So, for InAs (zinc blende), we're looking for the biaxial strain in the plane normal to [111] where the volume per atom comes out at 27.98 Å³, within 0.03 Å³. Each run is an r2SCAN calculation in the unnamed code. Before guessing, remember that the setting can only be -1.25, -0.83, -0.42 and 0 %, because those are the runs we are able to do.

Our first run is at 0 %, and it returns 28.51 Å³. Here is the reasoning. The value is too high, and stretching a crystal usually gives it more volume. Following that, we pick -0.83 % and get 28.17 Å³.

Drawing a straight line through these two points, the target falls at roughly -1.29 %. We go to -1.25 %, the closest setting we can use, and get 28.00 Å³. Close enough to 27.98 Å³, and the search ends after three runs.